# Adjusting the pressure to obtain a chosen lattice parameter a for Al2Au (antifluorite)

At which pressure does the lattice parameter a of Al2Au (antifluorite) come to 5.984 Å, within 0.005 Å? This is determined here by calculations with PBEsol, carried out in GPAW 26.7.0. Runs can be performed at 0, 1.5, 3 and 6 GPa, and at no settings in between.

A first calculation at 3 GPa returns 5.963 Å.

At this point the result is too low. It is known that pressure usually shortens the lattice parameters. This points the search toward 1.5 GPa, where the value is 5.987 Å.

The value of 5.987 Å at 1.5 GPa satisfies the target of 5.984 Å, and the search is complete after two runs.